This search aimed to find the pressure that brings the density of Co2NiSi6 (P-3m1) to 5.298 g/cm³, within 0.020 g/cm³. All runs used r2SCAN in VASP 6.6.1. Only the settings 0, 4, 8, 12 and 16 GPa were available for the runs.

A first run was made at 0 GPa and gave 5.057 g/cm³. Because pressure raises the density and the last result was too low, the next setting followed directly: 8 GPa. Its run gave 5.254 g/cm³. The direction was right, but the step fell short. We went further, to 12 GPa, and got 5.344 g/cm³. Neither 8 GPa nor 12 GPa gave a result within the tolerance, although 5.298 g/cm³ lay between their results and no setting exists between them. The nearer one was 8 GPa, at 5.254 g/cm³. Interpolating linearly gave roughly 10.0 GPa for the target.